We ask at which share of Zn replaced by Cd the entropy at 298 K of ZnS (zinc blende) reaches 35.2 J/(K·mol of atoms), within 0.3 J/(K·mol of atoms), and answer with PBEsol calculations in VASP. Runs are available at 0, 25, 50, 75 and 100 % and at no other setting.

Our first run uses 25 % and returns 31.1 J/(K·mol of atoms). This is too low, and one run does not show which way to go, so we try 50 % next. It gives 32.8 J/(K·mol of atoms).

Drawing a straight line through the last two results places the target near 85 %. We take 75 %, the nearest setting we can use, and obtain 34.5 J/(K·mol of atoms). The value moves toward the target without reaching it, so the next run goes further, to 100 %, and yields 36.2 J/(K·mol of atoms). No available setting meets the tolerance. The neighbouring settings 75 % and 100 % bracket the target of 35.2 J/(K·mol of atoms), yet both miss it. Of the two, 75 % comes closest at 34.5 J/(K·mol of atoms). Linear interpolation places the target at about 85 %.